Here the aim is to find, among 10 films with (010) faces, one with a net spin moment per atom of 2.415 μB, within 0.090 μB. The calculations use PBE in CP2K 2026.2 and cover one candidate at a time. All structures had first been relaxed with PBEsol. Below, the density of states near the Fermi level of each candidate is given. All values stem from earlier calculations.

```
candidate       crystal structure                     film  DOS within 0.2 eV of the Fermi level (states/eV per atom)
Ga2Fe3B10(010)                  –   8 Å, Ga at the surface                                                       0.21
Fe2Co(010)                   Fmmm                    4.0 Å                                                       0.79
NbWMo3C5(010)                   –  14 Å, Nb at the surface                                                       0.42
FeCo(010)                       –   8 Å, Fe at the surface                                                       0.85
FeB4(010)                    Pnnm                    7.9 Å                                                       0.32
TaCrO4(010)                  Cmmm                    9.8 Å                                                       0.14
MnFeB2(010)                Pmc2_1                   12.1 Å                                                       0.53
MnFeCo(010)                     –   8 Å, Mn at the surface                                                       1.11
Fe3B10P2(010)                   –    8 Å, P at the surface                                                       0.32
CrCdTe2(010)                  R3m                    8.9 Å                                                       0.26
```

Earlier work on films with (010) faces gives a rule. A higher density of states near the Fermi level mostly means a larger net spin moment per atom. The search follows this rule. First, MnFeB2(010) is calculated. The result is 0.907 μB. This lies below the target. A crystal with a higher density of states near the Fermi level is tried next: MnFeCo(010), at 1.11 states/eV per atom. The result is 2.466 μB. The value is close enough to 2.415 μB. This crystal is therefore the answer.